This part asks at which pressure the maximum atomic spin moment of Ca2FeMoBi4 (P-4m2) comes to 2.299 μB, with a tolerance of 0.006 μB. To answer this, calculations were run with PBE in GPAW. It should be kept in mind that runs are possible only at 0, 1.5, 3, 4.5 and 6 GPa.

The search starts at 0 GPa, where the result is 2.418 μB.
Since the first result was too high and it came from the setting at the very end of the range, the search had to move in the only direction left. This led to 1.5 GPa, which gave 2.382 μB.
A linear estimate from the last two runs gives about 5.0 GPa. The next run is therefore made at 4.5 GPa, the nearest available setting, and gives 2.327 μB.
From the last two runs, a straight line would reach the target near 6.0 GPa. Since the nearest available setting is 6 GPa, the next run uses it and gives 2.302 μB.
With this value inside the tolerance, the search is finished.